## Finding a crystal with a wanted formation energy among crystals that contain cadmium

The question here is which of 11 crystals that contain cadmium has a formation energy of -0.55 eV/atom, within 0.05 eV/atom. The formation energy is calculated one candidate at a time with rev-vdW-DF2 in VASP.

The volume per atom of each candidate is already known from earlier calculations and is listed in the table below.

```
candidate  structure  volume per atom (Å³)
CdSnI2Br2       C2/m                  35.4
CdPbO2        P4/nmm                  17.3
CdGeN2         P-6m2                  16.3
CdSnTeSe      P4/nmm                  27.7
CdSiAsBr        P3m1                  27.6
CdSnO2        Cmc2_1                  15.3
CdSn2O3       P4/nmm                  19.1
Cd4SnTe4S        R3m                  27.2
CaCdSnO3        P4mm                  16.3
CdGe2SnO4       I4mm                  15.7
Cd2SeS        P4/nmm                  21.8
```

Among crystals that contain cadmium, a larger volume per atom has mostly been found together with a higher formation energy in earlier results, so this helped decide which candidate to try next.

The first calculation is for CdSn2O3 and gives -1.17 eV/atom. The value is too low. The next choice is therefore Cd4SnTe4S, which has a larger volume per atom of 27.2 Å³, and its result is -0.34 eV/atom. The value is too high. The next choice is therefore Cd2SeS, which has a smaller volume per atom of 21.8 Å³, and its result is -0.55 eV/atom. Since this lies within the tolerance, this crystal is the one being searched for.